Setting the mean nearest-neighbour distance of AlAgTe2 (P-3m1) by biaxial strain in the (0001) plane

For AlAgTe2 (P-3m1), the biaxial strain in the (0001) plane is varied until the mean nearest-neighbour distance equals 2.856 Å within 0.002 Å. Each run is a PBEsol calculation in SIESTA. The accessible settings are limited to -1.5, 0, +1.5 and +3 %.

Run 1 at 0 %: 2.869 Å.

Value so far: too high. Known behaviour: stretching a crystal usually moves its atoms apart. Next setting: −1.5 %, result 2.856 Å. This satisfies the tolerance, so no further runs are needed. Total: two runs.